The question here is which of 11 crystals that contain iron has a Debye temperature of 634.5 K to within 10.0 K. We calculate the Debye temperature candidate by candidate with PBEsol, using VASP. The mean nearest-neighbour distance of each candidate is known from earlier calculations and is listed below.

| candidate | mean nearest-neighbour distance (Å) |
|---|---|
| TaFe3 (Fm-3m) | 2.52 |
| TiTaFe2 (Heusler) | 2.57 |
| FeCoPt2 (Pmmm) | 2.64 |
| NbAlFe2 (Heusler) | 2.53 |
| Mn2FeCo (Heusler) | 2.42 |
| FeAs2 (Pnnm) | 2.33 |
| FeCo (CsCl type) | 2.42 |
| FeNiSe2 (P-3m1) | 2.42 |
| FeNi3 (Cu3Au type) | 2.47 |
| VFeP (half-Heusler) | 2.29 |
| TiFeSb (half-Heusler) | 2.54 |

We are guided by earlier results for crystals that contain iron, in which a larger mean nearest-neighbour distance mostly came with a lower Debye temperature.

First in line is TiTaFe2. Its Debye temperature is 385.1 K. Since the value is too low, the next candidate should have a smaller mean nearest-neighbour distance. We chose FeAs2, with 2.33 Å, and found 534.1 K. The result falls short of the target, which points to a smaller mean nearest-neighbour distance. We therefore take VFeP (2.29 Å) and obtain 629.9 K. The result falls within the tolerance, so this is the crystal the search was after.